## Which of the crystals of space group P3m1 has the target maximum zone-centre phonon frequency without LO shift?

Which of 14 crystals of space group P3m1 has a maximum zone-centre phonon frequency without LO shift of 308.5 cm⁻¹, within 20.0 cm⁻¹? We calculate the maximum zone-centre phonon frequency without LO shift one candidate at a time with SevenNet-l3i5 in SevenNet 0.13.0.

The table below lists the volume per atom for each candidate, taken from earlier calculations.

| candidate | volume per atom (Å³) |
|---|---|
| Si3Ge3Sn2 | 25.09 |
| YScGaN3 | 12.06 |
| Ga2InAs2N | 21.08 |
| Zn4TeSeS2 | 23.44 |
| ZnCdCuO3 | 13.64 |
| LiBS2 | 15.04 |
| Cu3Se2S | 18.97 |
| Zr2HfCN2 | 12.39 |
| TiAlCo8W2 | 12.05 |
| Mn4Hg2TeSe5 | 28.50 |
| Hf3Nb3Al2C4 | 14.48 |
| CrW3MoN5 | 10.10 |
| LaLuO3 | 14.74 |
| GeSn2C5 | 12.77 |

Earlier results for crystals of space group P3m1 show that those with a larger volume per atom mostly have a lower maximum zone-centre phonon frequency without LO shift, which helps choose where to look next.

Our first calculation is for ZnCdCuO3 and gives 525.9 cm⁻¹. The value lies above the target, and Ga2InAs2N, whose volume per atom of 21.08 Å³ is larger, is tried next. The result is 474.9 cm⁻¹. Being too high, this points towards a larger volume per atom. The candidate Zn4TeSeS2, with a volume per atom of 23.44 Å³, gives 302.2 cm⁻¹. With that, the crystal we were after is found, after three runs.